This section searches 10 crystals of space group R3m for a formation energy of -0.6873 eV/atom, with a tolerance of 0.0200 eV/atom. The formation energy of each candidate is computed in turn with UPET 0.3.1 at the PET-OMAD-S+D3(BJ) level.

Earlier calculations provide the volume per atom for all candidates, as listed below.

```
candidate    volume per atom (Å³)
InAlSb2                    30.626
BiSb3S6                    22.739
ZnSiN2                     10.258
Al4In3As4P3                23.278
Cd5TeS4                    25.618
Sb2Te2S                    26.970
AlGaIn2As4                 24.715
BiSb3Se6                   25.252
BiSb3Te6                   30.068
Al2CS                      14.932
```

The choice was guided by earlier results for crystals of space group R3m, in which a larger volume per atom mostly comes with a higher formation energy.

The first calculation is for Al2CS and gives -0.4777 eV/atom.

The value is above the target, and ZnSiN2, with a smaller volume per atom of 10.258 Å³, is tried next. It gives -0.6937 eV/atom.

Since the result agrees with -0.6873 eV/atom, this crystal is the one that was looked for.